To settle which strain along [0001] under uniaxial stress yields a mean nearest-neighbour distance of 1.913 Å for Al3Ga2InN6 (P3m1), within 0.001 Å, a series of PBEsol calculations was run in VASP. Because runs can only be performed at -3, -2, -1 and 0 %, the question comes down to choosing among these settings.

To begin with, a run at 0 % gives 1.926 Å.
So far the result is too high. Physics offers a guide here: stretching a crystal usually moves its atoms apart. Following that hint, the next run uses -1 % and yields 1.919 Å.
On a linear estimate, the target lies at about -1.9 %. The nearest setting that can be used is -2 %, and it gives 1.913 Å.
With that, the target of 1.913 Å is met within the tolerance, and three runs turned out to be enough.